Which of 9 crystals of space group P-4m2 has a maximum zone-centre phonon frequency without LO shift of 674.5 cm⁻¹, within 20.0 cm⁻¹? Candidates are calculated one by one, using PBE in VASP.

Values of mean nearest-neighbour distance from earlier calculations are available for all candidates and are given here.

| candidate | mean nearest-neighbour distance (Å) |
|---|---|
| HfSnO4 | 2.050 |
| GaAl3As4 | 2.483 |
| Si3Ge | 2.386 |
| Mg2PbP2 | 2.714 |
| Li2MnCoP2 | 2.353 |
| Al4BiSb3 | 2.713 |
| AlGaBi2 | 2.790 |
| HfSiC2 | 2.005 |
| ZrTi3O8 | 1.944 |

The selection draws on earlier results for crystals of space group P-4m2, in which a larger mean nearest-neighbour distance has mostly been accompanied by a lower maximum zone-centre phonon frequency without LO shift.

The first candidate is Al4BiSb3, with a maximum zone-centre phonon frequency without LO shift of 321.6 cm⁻¹. Next comes HfSnO4, chosen for its smaller mean nearest-neighbour distance of 2.050 Å because the last result was too low, and it yields 665.9 cm⁻¹. That matches the target of 674.5 cm⁻¹, so this is the crystal being looked for.